At which strain along [001] under uniaxial stress does the volume per atom of BC2N (P222_1) reach 5.821 Å³, within 0.006 Å³? Calculations with PBEsol in Quantum ESPRESSO 7.5 answer this. Calculations can be run at -1, 0, +1 and +2 % and at no other settings.

The first run, at −1 %, gives 5.784 Å³. It is known that stretching a crystal usually gives it more volume. As the value so far is too low, +1 % is chosen next and yields 5.868 Å³.

The last two runs give a linear estimate of about −0.1 %, so the next run is at 0 %, the nearest available setting. It gives 5.825 Å³. With this result inside the tolerance, the search for 5.821 Å³ is complete.